### The strain along [100] under uniaxial stress that gives PbTiO3 (P4mm) a chosen uniaxial stress

For PbTiO3 (P4mm), the uniaxial stress depends on strain along [100] under uniaxial stress. The aim is a value of -2.849 GPa, within 0.300 GPa. The calculations are done with PBE in VASP 6.6.1. The settings at which a calculation may be performed are restricted to -3, -1.5, +1.5 and +3 %.

At +3 %, the first run yields 3.435 GPa.

So far the result was too high. It is known that more stretching needs more tensile stress. That pointed to +1.5 % as the next setting. The run gave 1.729 GPa.

A linear estimate from the last two runs points to about -2.5 %. The run at -3 % is the nearest possible. Its value is -3.536 GPa.

One result is above the target, the other below. They come from -3 % and +1.5 %. The next run is at -1.5 %, and it yields -1.788 GPa.

No setting meets the target of -2.849 GPa. The target lies between the results for -3 % and -1.5 %. These two settings are neighbours. Neither result is within the tolerance. The closest is -3 %, at -3.536 GPa. A straight line between the two results reaches -2.849 GPa at about -2.4 %.